Question: at which biaxial strain in the (0001) plane does SiC (R3m) reach a mean nearest-neighbour distance of 1.894 Å, to within 0.001 Å? The answer comes from MEAM calculations run in LAMMPS 22 Jul 2025. Keep in mind that results exist only at -1, -0.5, 0, +0.5 and +1 %.

Starting at 0 %, we get 1.886 Å. So far the result is too low. We know that stretching a crystal usually moves its atoms apart, so the search moves to +1 %. That run gives 1.894 Å. This is close enough to the target of 1.894 Å, and the search ends after two runs.